## Selection of crystals of space group Cc with a given mean nearest-neighbour distance

This section looks for a mean nearest-neighbour distance of 1.8683 Å, to within 0.0400 Å, among 11 crystals of space group Cc. The mean nearest-neighbour distance of each candidate is computed separately with PBE in Quantum ESPRESSO. Each candidate's mean atomic mass is known beforehand and is given here.

| candidate | mean atomic mass (u) |
|---|---|
| NbAsO5 | 35.40 |
| TiRuO3 | 39.39 |
| ReMoO5 | 51.74 |
| BaSeS | 82.79 |
| NbBiO5 | 54.55 |
| InP3O9 | 27.06 |
| YGaInN3 | 52.58 |
| TiWO5 | 44.53 |
| SiO2 | 20.03 |
| LiAsSe2 | 59.95 |
| NbSbO5 | 42.09 |

Earlier results for crystals of space group Cc show that those with a higher mean atomic mass mostly have a larger mean nearest-neighbour distance. This trend guides the choice of candidates. A first calculation for BaSeS gives 2.6040 Å. The value is too high, so we turn to TiWO5, whose mean atomic mass is lower at 44.53 u. Its result is 1.8183 Å. A linear estimate from the last two results places the target near a mean atomic mass of 46.96 u. The closest remaining candidate is ReMoO5, at 51.74 u, with 1.8926 Å. The crystal matches the target value 1.8683 Å within the tolerance, which ends the search.